### A search over biaxial strain in the (001) plane for a target density in CsF (rock salt)

This protocol describes a search for the biaxial strain in the (001) plane at which the density of CsF (rock salt) equals 4.58 g/cm³ within 0.01 g/cm³. All runs use r2SCAN in VASP. For this question, only the settings 0, +0.75, +1.5 and +2.25 % are open to us in the runs.

The first run, at +1.5 %, gives 4.54 g/cm³. Known from physics: stretching a crystal usually lowers its density. With the current value too low, the search moves to 0 % and obtains 4.64 g/cm³. A straight line through the two latest points gives about +0.90 %. We run the nearest available setting, +0.75 %, and get 4.59 g/cm³. This lies within the tolerance around the target of 4.58 g/cm³, so the search ends after three runs.

The table that follows records each run in turn, in the order of execution.

| strain (%) | density (g/cm³) |
|---|---|
| 1.5 | 4.54 |
| 0 | 4.64 |
| 0.75 | 4.59 |